Lattice parameter a of SnPbB12 (P4/mmm) as a function of pressure

At what pressure does the lattice parameter a of SnPbB12 (P4/mmm) come to 4.11 Å, within 0.01 Å? To answer this, we carried out PBE calculations with GPAW 26.7.0. Runs could be performed only at 0, 3, 6 and 12 GPa.

The search begins at 0 GPa, with a result of 4.21 Å.

At this point the value is too high. It is known that pressure usually shortens the lattice parameters. Following this, we chose 6 GPa, which gives 4.16 Å.

A straight line through the last two runs reaches the target at about 12.0 GPa. The nearest available setting is 12 GPa, which gives 4.11 Å.

This value is close enough to the target of 4.11 Å, and no further runs are needed.